Finding the biaxial strain in the (0001) plane that gives Ge (P6_3/mmc) the wanted mean nearest-neighbour distance

We look for the biaxial strain in the (0001) plane that gives Ge (P6_3/mmc) a mean nearest-neighbour distance of 2.480 Å, within 0.001 Å, using CHGNet 0.3.0 calculations in the chgnet package. For this exercise, the available settings are limited to 0, +0.75, +1.5 and +2.25 %.

We start at +2.25 % and obtain 2.471 Å. Since the starting setting was an extreme one and its result came out too low, the search can only move in one direction. Trying +0.75 % gives 2.491 Å.

Next, a linear estimate from the last two runs gives about +1.58 %, so the run is made at +1.5 %. It gives 2.480 Å. That is close enough to 2.480 Å to lie within the tolerance, so the search stops after three runs.